The goal is to find the biaxial strain in the (001) plane at which the band gap for NaMnO2 (P-1) comes to 1.43 eV, within 0.01 eV. I ran PBE calculations in CP2K at several settings. The crystal structures were relaxed beforehand with a different method, PBEsol. We can only run at -3, -2, -1 and 0 %, which means the closest match among those is the best we can report.

At 0 %, the first calculation comes out at 1.62 eV.
That first value was too high, and because it came from the setting at the edge of the range, there's just one direction left to try. −1 % came next and gave 1.59 eV.
The value moved towards the target without reaching it, so −3 %, further along, is next. It comes out at 1.43 eV.
Good enough, as it's inside the tolerance, and the search ends there.